**A target density among crystals that contain zirconium**

Which of these 10 crystals that contain zirconium has a density of 3.946 g/cm³, give or take 0.200 g/cm³? We go through them one by one, computing the density with GFN1-xTB in tblite.

For every candidate the mean atomic mass is already known, and here it is:

| candidate | mean atomic mass (u) |
|---|---|
| Zr3HfS8 (I-42m) | 59.1 |
| ZrS2 (I4_1/amd) | 51.8 |
| ZrTi7N8 (P2/m) | 33.6 |
| ZrSi8SnC10 (R3m) | 27.7 |
| ZrWSe4 (P-6m2) | 98.5 |
| Zr2HfNbS8 (C222) | 59.2 |
| ZrW3Se8 (P-6m2) | 106.2 |
| ZrTi6N7 (C2/m) | 34.0 |
| ZrSe2 (I4_1/amd) | 83.1 |
| ZrHfTi2Se8 (Pmm2) | 83.1 |

What guides the choice is a trend in earlier results for crystals that contain zirconium: where the mean atomic mass is higher, the density is mostly higher too. First up is Zr3HfS8, which gives 4.660 g/cm³. We're above the target, so we pick ZrTi6N7, whose mean atomic mass of 34.0 u is lower. That gives 6.110 g/cm³. For ZrTi6N7 the rule of thumb fails, and the result drifts away from the target. So the mean atomic mass isn't everything, and we carry on. We're above the target, so we pick ZrSi8SnC10, whose mean atomic mass of 27.7 u is lower. That gives 3.837 g/cm³. This is the one we wanted, and the search ends after three runs.